# Locating a crystal with a specified Debye temperature among crystals that contain copper

Of 12 crystals that contain copper, the aim was to identify one with a Debye temperature of 317 K, to within 9 K. The Debye temperature was obtained with PBEsol in the unnamed code, candidate by candidate.

The table below gives the mean atomic mass of every candidate, which was known beforehand.

| candidate | structure | mean atomic mass (u) |
|---|---|---|
| Ba2CuAgO3 | Cm | 70.6 |
| Na4CuPdF8 | P-1 | 29.6 |
| In2Cu2SnSb | P-4m2 | 99.5 |
| Ga2Cu2Te3S | C2 | 85.2 |
| CoCu | Amm2 | 61.2 |
| SrCaCu2P2 | P-3m1 | 52.8 |
| Cu2GeTeS2 | Imm2 | 65.2 |
| NbCu2Pt | P4/mmm | 103.8 |
| CuSi2P3 | Imm2 | 35.4 |
| MgZn2Cu | P4/mmm | 54.7 |
| Ti3Co4Cu | R-3m | 55.4 |
| Cu2PtRh | P4mm | 106.3 |

Earlier results for crystals that contain copper showed that those with a higher mean atomic mass mostly had a lower Debye temperature, and this guided the choice of candidates.

Starting with CuSi2P3, the Debye temperature was found to be 523 K. This was too high, so a crystal with a higher mean atomic mass was tried next: Ga2Cu2Te3S, with a mean atomic mass of 85.2 u. It gave 255 K. Based on a linear estimate from the last two results, the target corresponded to a mean atomic mass of about 73.7 u. Next came Ba2CuAgO3, the nearest remaining candidate (70.6 u), which gave 214 K. The result for Ba2CuAgO3 moved away from the target, against the rule of thumb, which showed that the mean atomic mass was not all that mattered. The search was continued. As the result lay below the target, MgZn2Cu was taken next for its lower mean atomic mass of 54.7 u, and it gave 318 K. This crystal met the target within the tolerance, which concluded the search after four runs.